Picking one of the crystals that contain selenium by its Grüneisen parameter

The task is to find which of 9 crystals that contain selenium reaches a Grüneisen parameter of 1.209 ±0.040. Candidates are run one by one with PBEsol in VASP. The shear modulus of every candidate is already known from previous calculations:

| candidate | shear modulus (GPa) |
|---|---|
| Ca4Te3Se (Pm-3m) | 27 |
| KNaSe (half-Heusler) | 8 |
| BPSe4 (I-4) | 20 |
| MgZnSe2 (P3m1) | 19 |
| HfSnSe4 (I-4) | 8 |
| Hg4Te3Se (P-43m) | 14 |
| Zn2CdSe3 (I-4m2) | 23 |
| GeSnSe4 (I-4) | 9 |
| KYSe2 (R-3m) | 25 |

The choice uses a trend from earlier results for crystals that contain selenium: where the shear modulus is higher, the Grüneisen parameter is mostly larger too. I started with Ca4Te3Se. Its Grüneisen parameter comes out as 1.609. Above the target. A lower shear modulus is tried with MgZnSe2 (19 GPa), which gives 0.555. Fell short. Next, KYSe2, whose shear modulus is higher at 25 GPa, gives 1.364. A straight line through the last two results puts the target at a shear modulus of about 24 GPa. Closest among those left is Zn2CdSe3 (23 GPa), which gives 0.705. Result: nothing found. To reach 1.209, the crystal would need a shear modulus in the range 23 GPa to 25 GPa, judging by the runs so far and the search rule. None of the candidates not yet tried lies there. The closest was KYSe2, with 1.364.